The task is to find, among 9 crystals that contain molybdenum, a crystal with a phonon-limited resistivity at 300 K of 39.87 μΩ cm, give or take 1.00 μΩ cm. Calculations with PBEsol, carried out in the unnamed plane-wave code, are made for one candidate after another.

The table below lists, for each candidate, the Drude plasma energy obtained in earlier calculations.

<table>
<tr><th>candidate</th><th>structure</th><th>Drude plasma energy (eV)</th></tr>
<tr><td>TiTaIrMo</td><td>F-43m</td><td>4.01</td></tr>
<tr><td>TaWMo4</td><td>Cmmm</td><td>7.08</td></tr>
<tr><td>TaMo3</td><td>P4/mmm</td><td>7.79</td></tr>
<tr><td>VMo</td><td>CsCl type</td><td>8.02</td></tr>
<tr><td>NbMo</td><td>CsCl type</td><td>8.55</td></tr>
<tr><td>Ti2AlMo</td><td>Heusler</td><td>3.56</td></tr>
<tr><td>NbMoSi4</td><td>C2/m</td><td>3.94</td></tr>
<tr><td>Ti3MoSi2</td><td>Fmm2</td><td>3.43</td></tr>
<tr><td>Ti2RuMo</td><td>Heusler</td><td>7.29</td></tr>
</table>

In earlier results for crystals that contain molybdenum, a higher Drude plasma energy has mostly been accompanied by a lower phonon-limited resistivity at 300 K. We use this trend to decide which of the candidates to examine. The first candidate is TaWMo4, and its phonon-limited resistivity at 300 K comes out as 5.65 μΩ cm. Because the last value is too low, the next candidate should have a lower Drude plasma energy. Ti3MoSi2, at 3.43 eV, is chosen and yields 39.32 μΩ cm. This is within the tolerance around the target of 39.87 μΩ cm, so the crystal sought has been found.